Locating a wanted longitudinal speed of sound among crystals that contain nitrogen

Among 11 crystals that contain nitrogen, which one has a longitudinal speed of sound of 8.036 km/s to within 0.100 km/s? I find out by calculating candidates one by one with PET-OMAD-S, in UPET.

Each candidate's mean atomic mass is given below. These values are known before the search starts.

| candidate | mean atomic mass (u) |
|---|---|
| Hf6NbC4N3 (R3m) | 89.57 |
| Hf3Ta2Nb2N7 (R3m) | 84.37 |
| ZrMo5N6 (C2/m) | 54.58 |
| Sc3AlGaN5 (Cmcm) | 30.16 |
| In2B3N5 (Imm2) | 33.21 |
| Ga3P2N (P3m1) | 47.52 |
| YSc2InN4 (I4/mmm) | 43.71 |
| ZrHf6InN8 (Fm-3m) | 86.81 |
| Al3PN2 (Imm2) | 23.32 |
| Ta3Nb3PN5 (C2) | 76.88 |
| WMo5N6 (C2/m) | 62.30 |

Among crystals that contain nitrogen, a higher mean atomic mass has mostly gone with a lower longitudinal speed of sound in earlier results. I let this guide which candidate to try.

1. Ga3P2N comes first and gives 5.897 km/s.
2. That is too low, so I turn to a crystal with a lower mean atomic mass: Al3PN2, whose mean atomic mass is 23.32 u. It gives 9.250 km/s.
3. A straight line through the last two results puts the target at a mean atomic mass of about 32.08 u. Of the candidates left, In2B3N5 comes nearest with 33.21 u, and it gives 8.007 km/s.

So this is the crystal the search was meant to find.